### Determining the strain along [111] under uniaxial stress that yields a target maximum zone-centre phonon frequency without LO shift in Si3SnC4 (P-43m)

For Si3SnC4 (P-43m), the strain along [111] under uniaxial stress is to be found at which the maximum zone-centre phonon frequency without LO shift equals 788.7 cm⁻¹ within 0.6 cm⁻¹. To this end, a series of calculations is performed in VASP with PBEsol. Runs were possible at -1, -0.5, 0, +0.5 and +1 % only, and the discussion below is confined to these settings.

Beginning at 0 %, the first run returns 781.9 cm⁻¹. The value lies below the target. To establish the direction of the dependence, the calculation is repeated at -1 %, where the result is 788.5 cm⁻¹. The deviation from the target is within the tolerance. The search is accordingly complete after two runs.